Tuning the density of HfCd4SnO8 (P2/m) by varying the biaxial strain in the (010) plane

Search over biaxial strain in the (010) plane for HfCd4SnO8 (P2/m), target density 7.85 g/cm³ within 0.01 g/cm³, using MACE-MPA-0 in MACE 0.3.16. Choice of setting is restricted to -1, -0.5, 0, +0.5 and +1 %.

Beginning at 0 %: 7.81 g/cm³. Because stretching a crystal usually lowers its density and the current value is too low, -0.5 % is tried next. It gives 7.86 g/cm³. This is within tolerance, and the search ends after two runs.